The task here is to find the share of S replaced by Se at which the entropy at 298 K of BaS (rock salt) comes to 43.6 J/(K·mol of atoms), within 0.3 J/(K·mol of atoms). We answer it by calculation with PET-OMAD-S in UPET 0.3.1. We are restricted to the settings 0, 25, 50, 75 and 100 %, since these are the only ones for which calculations can be run.

We begin at 100 % and obtain 46.7 J/(K·mol of atoms). A value that is too high at the very edge of the range leaves only one side to search. Of the settings on that side, 75 % comes next. It gives 45.2 J/(K·mol of atoms). The last two runs, joined by a straight line, point to roughly 48 %. At 50 %, the nearest available setting, the result is 43.6 J/(K·mol of atoms). With this result inside the tolerance, the search is complete. It took three runs.